Minimum direct gap target across crystals of three elements

Which of 13 crystals of three elements has a minimum direct gap of 3.61 eV, within 0.10 eV? Candidates are calculated one by one with PW91 in ABINIT 10.8.3. All structures were relaxed with PBEsol before these calculations. Candidates with their known mean atomic mass:

| candidate | structure | mean atomic mass (u) |
|---|---|---|
| Ag2GeO2 | C2/c | 64.07 |
| Li7TaO6 | R3 | 23.25 |
| YGaN2 | P-4m2 | 46.66 |
| K5CuSe3 | P-62m | 55.11 |
| Ti2SnO6 | C222 | 34.49 |
| ScTaO4 | P-4m2 | 48.32 |
| CdSnO3 | R3c | 55.82 |
| ScAl2N3 | P3m1 | 23.49 |
| Li7SbO6 | R3 | 19.02 |
| LiNbO3 | C2/m | 29.57 |
| K5AgSe3 | P-62m | 60.03 |
| Al2GaSb3 | P3m1 | 81.49 |
| Y3GaO6 | R3 | 43.24 |

The choice follows a trend seen before in crystals of three elements. A higher mean atomic mass there mostly means a smaller minimum direct gap.

The first crystal calculated is LiNbO3, with a minimum direct gap of 3.74 eV.

This is too high, so a crystal with a higher mean atomic mass comes next: Ti2SnO6, whose mean atomic mass is 34.49 u. It gives 3.63 eV.

Target met. This crystal ends the search after two runs.